# Which of the films that contain silicon has the desired electron affinity?

To find an electron affinity of 3.93 eV, within 0.10 eV, among 13 films that contain silicon, I ran LDA calculations in Quantum ESPRESSO for one candidate after another. These values refer to structures relaxed beforehand with PBEsol.

The table below gives the band gap of the candidates, taken from earlier calculations.

<table>
<tr><th>candidate</th><th>crystal structure</th><th>film</th><th>band gap (eV)</th></tr>
<tr><td>Si3N4(0001)</td><td>P6_3/m</td><td>5.8 Å</td><td>2.32</td></tr>
<tr><td>AlInSi2O7(001)</td><td>–</td><td>9 Å, In at the surface</td><td>2.07</td></tr>
<tr><td>NaSi2N3(110)</td><td>Cmc2_1</td><td>14.3 Å</td><td>3.19</td></tr>
<tr><td>SrCaSi(010)</td><td>Pnma</td><td>9.8 Å</td><td>0.28</td></tr>
<tr><td>SiC(10-10)</td><td>wurtzite</td><td>5.3 Å, H-capped</td><td>3.29</td></tr>
<tr><td>SiGe3H(010)</td><td>–</td><td>13 Å, H-capped, H at the surface</td><td>0.24</td></tr>
<tr><td>MgSiO3(001)</td><td>C2/c</td><td>9.8 Å</td><td>3.01</td></tr>
<tr><td>Si5Ge(100)</td><td>Imm2</td><td>7.8 Å, H-capped</td><td>1.09</td></tr>
<tr><td>SiGeSn(100)</td><td>C2/m</td><td>6.2 Å, H-capped</td><td>0.94</td></tr>
<tr><td>Al2Si2O7(001)</td><td>–</td><td>9 Å, Al at the surface</td><td>4.73</td></tr>
<tr><td>SiGe(100)</td><td>C2/m</td><td>12.8 Å, H-capped</td><td>0.79</td></tr>
<tr><td>Si4C(100)</td><td>I-4m2</td><td>3.5 Å</td><td>0.19</td></tr>
<tr><td>SiGeO4(110)</td><td>I4_1md</td><td>4.3 Å</td><td>3.12</td></tr>
</table>

Earlier results for films that contain silicon show that those with a larger band gap mostly have a smaller electron affinity, and this is used to guide the choice of candidates. The first candidate is AlInSi2O7(001), with a calculated electron affinity of 3.30 eV. That is too low, so the next candidate should have a smaller band gap: Si5Ge(100), at 1.09 eV. It gave 3.74 eV. A linear estimate from the last two results points to a band gap near 0.67 eV. The closest remaining candidate is SiGe(100), at 0.79 eV, which gives 3.86 eV. With this result, the crystal sought has been found, after three runs.